**Locating the biaxial strain in the (001) plane at which Zn3CdTeSeS2 (Cm) reaches a target mean nearest-neighbour distance**

Calculations with PBEsol in VASP determine the biaxial strain in the (001) plane at which Zn3CdTeSeS2 (Cm) has a mean nearest-neighbour distance of 2.4229 Å, to within 0.0006 Å. The available settings are limited to 0, +0.5, +1 and +1.5 %.

The search begins at +1 %, with a result of 2.4197 Å. The result so far is too low, and stretching a crystal usually moves its atoms apart. This points to +1.5 %, which gives 2.4233 Å. The target is 2.4229 Å, and this result is within tolerance. The search ends after two runs. By interpolation, the value 2.4229 Å is reached at about +1.444 %.